**Selection of a crystal with a specified electron affinity from films that contain selenium**

Among 9 films that contain selenium, one with an electron affinity of 4.64 eV, within 0.05 eV, was sought. The electron affinity was calculated for one candidate at a time with the unnamed code at the r2SCAN+rVV10 level. The calculations were based on structures relaxed in advance with r2SCAN. The table below gives the band gap of each candidate, as obtained in earlier calculations.

```
candidate             crystal structure    film  band gap (eV)
GaInAg2Se4(100)                     I-4  15.0 Å            0.7
CdHg2Te2Se(11-20)                  P3m1   4.6 Å            1.8
Cd2Hg3Te3Se2(010)                    Cm   9.2 Å            1.2
BeAg2SnSe4(100)                     I-4   8.8 Å            1.2
Zn2CdHg3Se3S3(10-10)               P31m  12.4 Å            1.3
Cu2GeSe3(010)                        Cc  17.9 Å            0.2
Zn2SeS(11-20)                      P3m1   9.7 Å            2.7
FeAsSe(001)                      P2_1/c  10.8 Å            0.2
MgZnSe2(10-10)                     R-3m   7.7 Å            0.8
```

The selection is guided by earlier results for films that contain selenium, in which a larger band gap mostly went with a smaller electron affinity.

1. MgZnSe2(10-10) was calculated first, yielding an electron affinity of 4.52 eV.
2. The value falls short of the target. Accordingly, Cu2GeSe3(010), whose band gap is smaller at 0.2 eV, was calculated next and yielded 4.68 eV.

This crystal is therefore the one that was sought, and the search is ended.